This memo sets out a search among 10 crystals of space group Immm for a formation energy of −1.443 eV/atom within 0.090 eV/atom, calculating one candidate at a time with r2SCAN in GPAW.

Known values of mean atomic mass for the candidates are as follows.

| candidate | mean atomic mass (u) |
|---|---|
| HfSi2GeO8 | 36.27 |
| MgZn3Cl8 | 42.00 |
| HfTi2SiO8 | 35.86 |
| Hf4TiC5 | 82.19 |
| GaIn2S3 | 65.92 |
| GaIn2Te3 | 113.69 |
| GaIn2Se3 | 89.38 |
| ZrGe2O6 | 36.94 |
| GaSnBr5 | 83.99 |
| ZrTi2N3 | 38.16 |

For crystals of space group Immm, previous results indicate that the formation energy is mostly higher where the mean atomic mass is higher. The choice of the next candidate follows this trend.

1. The first candidate is HfTi2SiO8, with a formation energy of −3.208 eV/atom.
2. This is below the target, so a crystal with a higher mean atomic mass was chosen next: GaIn2Se3, whose mean atomic mass is 89.38 u. It gives −0.502 eV/atom.
3. The straight line through the two latest results meets the target at a mean atomic mass of about 70.77 u. Among the remaining crystals GaIn2S3, with 65.92 u, is closest, and its result is −0.533 eV/atom.
4. Since the value is too high, the search moves to a lower mean atomic mass and takes ZrTi2N3 (38.16 u), which yields −1.883 eV/atom.
5. From the last two results, a linear estimate puts the target at a mean atomic mass of roughly 47.21 u. Among those left, MgZn3Cl8 is nearest with 42.00 u. It yielded −1.504 eV/atom.

The result lies within tolerance of the target of −1.443 eV/atom, so the search closes with this crystal.